The aim is to find, among 11 crystals that contain cobalt, one whose formation energy comes to −0.62 eV/atom, within 0.03 eV/atom. I ran PBEsol in the unnamed code for one candidate at a time.

The table below gives the known mean atomic mass of every candidate.

\begin{tabular}{lr}
\hline
candidate & mean atomic mass (u) \\
\hline
Al10Co3PtRh (Pm) & 49.6 \\
Co5Pd (P-3m1) & 66.8 \\
CoAuSn4 (P4/mmm) & 121.8 \\
CoCu2Pt2 (R3m) & 115.2 \\
CoPt3SiGe3 (Pm) & 111.3 \\
AlCo (CsCl type) & 43.0 \\
Li3InCo2O6 (C2/m) & 29.1 \\
BaCo2As2 (I4/mmm) & 81.0 \\
CoMoSi4 (Cmmm) & 44.5 \\
TiNbCo8W2 (R3m) & 81.7 \\
CoRu8 (I4/mmm) & 96.4 \\
\hline
\end{tabular}

Among crystals that contain cobalt, the earlier calculations mostly pair a higher mean atomic mass with a higher formation energy. I applied this rule only to crystals that contain cobalt when choosing the next candidate.

The first candidate was Li3InCo2O6. Its formation energy came out as −1.56 eV/atom.

That is too low, so I moved to a crystal with a higher mean atomic mass: CoRu8, at 96.4 u. It gave 0.13 eV/atom.

The last two results place the target at a mean atomic mass of about 66.5 u on a straight line. Nearest among the remaining crystals is Co5Pd (66.8 u), which gave 0.06 eV/atom.

That is too high, so I moved to a crystal with a lower mean atomic mass: AlCo, at 43.0 u. It gave −0.62 eV/atom.

With this result within the tolerance, the search is over after four runs, and this is the crystal I was after.